Search among crystals that contain zirconium for a given formation energy

Target: a formation energy of −1.94 eV/atom, within 0.10 eV/atom, among 13 crystals that contain zirconium. Each candidate is calculated separately with PBEsol in VASP. The volume per atom of each candidate, known from earlier calculations, is listed below.

| candidate | structure | volume per atom (Å³) |
|---|---|---|
| Zr2HfN3 | Immm | 11.65 |
| ZrHfRe2W2 | Imm2 | 17.50 |
| ZrSO | I-4m2 | 18.70 |
| ZrCoMoSi2 | I-4m2 | 14.87 |
| CaZrPt6B | P4mm | 15.69 |
| Zr3Hf3C2N2 | R3 | 14.27 |
| SrZr2SnO6 | Pmm2 | 14.24 |
| ZrSnO3 | cubic perovskite | 14.09 |
| Zr4Nb3N7 | C2/m | 11.27 |
| ZrSnSe2S2 | P-4 | 29.22 |
| Zr7N4O8 | P-1 | 12.12 |
| ZrTaCu | I4mm | 16.93 |
| Zr5CN4 | R-3m | 12.01 |

The selection uses a trend seen in earlier results for crystals that contain zirconium: a larger volume per atom mostly comes with a higher formation energy.

The first candidate is ZrSnSe2S2. Its formation energy comes out as −0.65 eV/atom. The result is too high. ZrSO, with a smaller volume per atom of 18.70 Å³, follows and gives −1.99 eV/atom. With a deviation from −1.94 eV/atom inside the tolerance, this crystal is the one sought.